## Adjustment of biaxial strain in the (001) plane toward a set volume per atom for BaSnO2 (P4mm)

This search sought the biaxial strain in the (001) plane giving BaSnO2 (P4mm) a volume per atom of 19.634 Å³, within 0.010 Å³. All runs used PBE with VASP. Runs were possible only at -2.25, -1.5, -0.75 and 0 %.

A first calculation at 0 % returned 19.468 Å³. An initial value below the target, obtained at the limit of the range, left settings on only one side to try. Next was −0.75 %: 19.537 Å³. The last two results, joined by a straight line, pointed to about −1.80 %. The nearest setting was −1.5 %, which gave 19.627 Å³. This was close enough to 19.634 Å³ to end the search. In total it took three runs.